Calculations with r2SCAN in VASP were run on 12 crystals that contain silicon, one at a time, to find one whose minimum direct gap reached 1.2 eV within 0.2 eV.

Earlier calculations had given the volume per atom for every candidate. These values are listed below.

| candidate | volume per atom (Å³) |
|---|---|
| SiO2 (Pa-3) | 7.3 |
| SnSiO4 (Cmmm) | 9.9 |
| HfTi2SiO8 (Pmmm) | 10.4 |
| SnSiO3 (cubic perovskite) | 9.9 |
| TiSi3O8 (Cmmm) | 8.4 |
| SiGe7 (P-4m2) | 22.4 |
| SiGeO4 (P312) | 16.5 |
| TiSi4C5 (I-4m2) | 10.9 |
| TiSiGe2O8 (Cmmm) | 9.2 |
| Si9Ge (I-4) | 20.3 |
| SiPbO4 (F-43m) | 24.4 |
| Si3CO8 (Fmm2) | 15.4 |

For crystals that contain silicon, earlier results showed volume per atom and minimum direct gap moving in opposite directions: where the volume per atom was larger, the minimum direct gap was mostly smaller. The candidates were chosen accordingly.

Started with TiSi3O8, which gave 2.2 eV. Above target, so the search went to TiSi4C5, whose volume per atom of 10.9 Å³ is larger. Result: 1.3 eV. The run on TiSi4C5 gave 1.3 eV, which met the target of 1.2 eV. Search complete after two runs.